We have 8 films with (010) faces to choose from. We want one with an electron affinity of 2.412 eV, give or take 0.080 eV. Each candidate is calculated in turn with PBE in ABINIT.

First, the band gap of every candidate. Earlier calculations give these values:

| candidate | crystal structure | film | band gap (eV) |
|---|---|---|---|
| Li2ZrO3(010) | C2/c | 9.1 Å | 3.0 |
| CaH2(010) | Pnma | 3.6 Å | 3.5 |
| AlGa3As2P2(010) | Cm | 4.0 Å | 1.8 |
| Ta2O5(010) | Pmmn | 6.6 Å | 2.0 |
| Si2GeN4(010) | P2_1/m | 7.5 Å | 1.0 |
| AlGaInP3(010) | Cm | 8.0 Å | 1.4 |
| AlGaIn2N4(010) | Cm | 6.7 Å | 1.0 |
| Si2Ge(010) | Imm2 | 5.9 Å, H-capped | 1.5 |

Earlier results for films with (010) faces link the two properties the opposite way: a larger band gap mostly comes with a smaller electron affinity. This holds for films with (010) faces, and we use it to guide the choice. Our first calculation is for AlGa3As2P2(010). It gives 3.672 eV. Too high. The next candidate should have a larger band gap. We choose Li2ZrO3(010), whose band gap is 3.0 eV, and get 2.419 eV. So the search ends here, after two runs. This is the crystal we wanted.